Finding the pressure at which GaInO3 (R-3) reaches a target band gap

Question: what pressure gives GaInO3 (R-3) a band gap of 3.81 eV, within 0.04 eV? The runs below use GLLB-SC as implemented in GPAW. All calculations start from structures relaxed with PBEsol. I can run calculations only at the following settings: 0, 4, 8 and 16 GPa.

The first run, at 4 GPa, gives 3.90 eV. Too high so far. I probe 0 GPa to see which way the value moves, and obtain 3.70 eV. Outcome: no suitable setting. 0 GPa and 4 GPa are neighbouring settings whose results enclose 3.81 eV, but each misses the tolerance. Best of the two is 4 GPa (3.90 eV). By linear interpolation the target would be met at about 2.2 GPa.